Among 8 crystals of space group Pmc2_1, find one with a band gap of 0.5 eV to within 0.1 eV. Each candidate needs its own r2SCAN+rVV10 calculation in VASP. The structures were relaxed beforehand with rev-vdW-DF2. For each candidate we already have the mean atomic mass:

| candidate | mean atomic mass (u) |
|---|---|
| TiWO5 | 44.53 |
| ZrWO5 | 50.72 |
| WMoO6 | 46.97 |
| GePbS2 | 85.99 |
| WMoTe3S | 115.77 |
| Ge2TeSe | 87.96 |
| Sn2PI | 98.82 |
| HfWO5 | 63.19 |

Earlier results for crystals of space group Pmc2_1 show a pattern. Those with a higher mean atomic mass mostly have a smaller band gap. This guides our choice.

Our first choice is Sn2PI. The calculation gives 0.0 eV. This is below the target. Next comes GePbS2, whose mean atomic mass is lower: 85.99 u. It gives 1.4 eV. The last two results, joined by a straight line, point to a mean atomic mass of roughly 94.24 u. Next: Ge2TeSe (87.96 u), result 0.5 eV. This is the crystal we were looking for.